The search covers 13 crystals of space group Pmmn. Formation energy is calculated successively with PBE+D3(BJ) in VASP 6.6.1 until a value within 0.09 eV/atom of −2.39 eV/atom is found.

Mean atomic mass of the candidates, known in advance:

| candidate | mean atomic mass (u) |
|---|---|
| CuSe | 71.26 |
| TaWSe4 | 113.45 |
| VMoS4 | 45.86 |
| TiPBr | 52.91 |
| VClO | 34.13 |
| CuBiSe2 | 107.62 |
| ZrBrN | 61.71 |
| CuTe | 95.57 |
| Ta2Se5 | 108.11 |
| TiClO | 33.11 |
| LiV2O5 | 23.60 |
| GaSBr | 60.56 |
| Nb2O5 | 37.97 |

Trend used for selection, valid for crystals of space group Pmmn: a higher mean atomic mass usually goes with a higher formation energy, according to earlier results. The search starts with CuBiSe2, which gives −0.20 eV/atom. The value is too high. TiClO, whose mean atomic mass is lower at 33.11 u, is calculated next and gives −2.38 eV/atom. With −2.38 eV/atom, TiClO meets the target of −2.39 eV/atom after two runs.